Memo: which of the crystals that contain indium meets the wanted Fermi velocity

I am looking for a crystal among 8 crystals that contain indium whose Fermi velocity is 4.462 ×10⁵ m/s, give or take 0.200 ×10⁵ m/s. Each candidate is calculated separately with LAK in VASP 6.6.1. From earlier calculations I already have the volume per atom of every candidate. They are listed here.

| candidate | volume per atom (Å³) |
|---|---|
| InAsN2 (P-4m2) | 15.25 |
| TiInNi2 (Heusler) | 14.69 |
| InAuSb2 (P3m1) | 34.21 |
| InBiN2 (P4/mmm) | 15.43 |
| InPd (CsCl type) | 18.75 |
| InPt3 (Cu3Au type) | 16.99 |
| Cr2In (I4/mmm) | 15.03 |
| InC (wurtzite) | 17.70 |

Earlier results for crystals that contain indium show that those with a larger volume per atom mostly have a higher Fermi velocity. I used this to guide the choice.

1. First run: InPt3, giving 4.023 ×10⁵ m/s.
2. Since the result is below the target, I picked a crystal with a larger volume per atom: InC, at 17.70 Å³. It gives 4.566 ×10⁵ m/s.

The result meets the target value 4.462 ×10⁵ m/s, so this is the crystal I was looking for.